To find the pressure that brings the volume per atom of MgSnO3 (R-3) to 11.33 Å³, within a tolerance of 0.01 Å³, a sequence of PBEsol calculations was run with the unnamed code. It should be kept in mind that the available settings are limited to -2, -1, 0, 0.3, 0.7, 1.5, 3, 5, 7.5 and 10 GPa.

The first run, at 0 GPa, gives 11.35 Å³.

The result so far was too high, and since pressure lowers the volume per atom, the next run used 0.7 GPa, which gave 11.29 Å³.

A linear estimate based on the two latest runs gives roughly 0.23 GPa, and the calculation at the closest available setting, 0.3 GPa, returns 11.32 Å³.

The result is therefore close enough to the target, and the search concluded after three runs.